We seek the pressure that brings the volume per atom of MoP (WC type) to 13.88 Å³. The tolerance is 0.01 Å³. Calculations use PBEsol in VASP 6.6.1. Calculations are available only at 0, 1.5, 3 and 4.5 GPa.

Run one uses 0 GPa and gives 14.14 Å³.
Because pressure lowers the volume per atom, a result that is too high points to 3 GPa. That setting gives 13.97 Å³.
The last two runs suggest, by a straight line, about 4.6 GPa. The closest setting we can use is 4.5 GPa. It yields 13.88 Å³.
The tolerance is met, and the search ends here.